### A target minimum direct gap among crystals that contain lithium

The question here is which of 9 crystals that contain lithium has a minimum direct gap of 1.83 eV, within 0.10 eV. We calculate the minimum direct gap for one candidate at a time, using PBE+D4 in VASP. The candidates and their mean nearest-neighbour distance, as known from earlier calculations, are these:

```
candidate          mean nearest-neighbour distance (Å)
LiAgBrCl (P3m1)                                   2.53
CsLi2Sb (Heusler)                                 3.30
Li2MgO2 (P-3m1)                                   1.96
LiHO (P4/nmm)                                     1.30
LiAlO2 (R-3m)                                     1.96
NaLi2Sb (Heusler)                                 2.93
Li3N (P6_3/mmc)                                   2.04
RbLi2Sb (Heusler)                                 3.18
Li6Br3N (Fm-3m)                                   2.21
```

In crystals that contain lithium, as earlier results show, the minimum direct gap mostly decreases as the mean nearest-neighbour distance becomes larger. This served as our guide in the search.

We start with RbLi2Sb, which gives 1.53 eV. Too low, so we move to a smaller mean nearest-neighbour distance. The candidate NaLi2Sb has 2.93 Å and gives 1.78 eV. This is within the tolerance of the target value, so this crystal is the one we wanted and no further candidates need to be checked.